At which biaxial strain in the (100) plane does CsBaSb4 (Pm) have a strain normal to the plane of -0.84 %? A deviation of up to 0.09 % is accepted. The search uses PET-OMat-S calculations run in UPET. No runs can be made at settings other than -1, -0.5, +0.5 and +1 %.

At -0.5 %, the first run gives 0.59 %.

Status: the value is too high. Known relation: a crystal that is stretched in a plane usually gets thinner across it. Next setting: +1 %. Result: -0.84 %.

The target of -0.84 % is met within the tolerance. The search stops here.